# Among crystals of space group P4mm that contain silver: which crystal has the bulk modulus we need

We look for a bulk modulus of 160.8 GPa, within 5.0 GPa, among 10 crystals of space group P4mm that contain silver. The bulk modulus is calculated with PBEsol in VASP, one candidate at a time. Earlier calculations give the formation energy of each candidate. Here they are.

| candidate | formation energy (eV/atom) |
|---|---|
| Li2Ag2TeSe | -0.58 |
| Cs2LiAgCl4 | -1.60 |
| Cu2Ag2TeSe | -0.01 |
| K2Ag2TeSe | -0.61 |
| TiAlCoAg | -0.31 |
| CuAgIrRu | 0.15 |
| Al3NiAgIr | -0.57 |
| NiCu2Ag | 0.11 |
| NaLiAg2Se2 | -0.60 |
| Na2Ag2TeSe | -0.55 |

Earlier results give us a rule of thumb for crystals of space group P4mm that contain silver. When the formation energy is higher, the bulk modulus is mostly higher too. This guides which candidate we try.

Our first calculation is for K2Ag2TeSe. It gives 28.1 GPa. That is too low. So next we pick a crystal with a higher formation energy: CuAgIrRu, at 0.15 eV/atom. It gives 214.3 GPa. Using a straight line through the last two results, we aim for a formation energy near -0.07 eV/atom. The best match left is Cu2Ag2TeSe, at -0.01 eV/atom. It gives 85.1 GPa. From the last two results, a straight line points to a formation energy of roughly 0.08 eV/atom. We take NiCu2Ag, with 0.11 eV/atom, as the closest. It gives 161.5 GPa. It meets the target within the tolerance. We have found our crystal.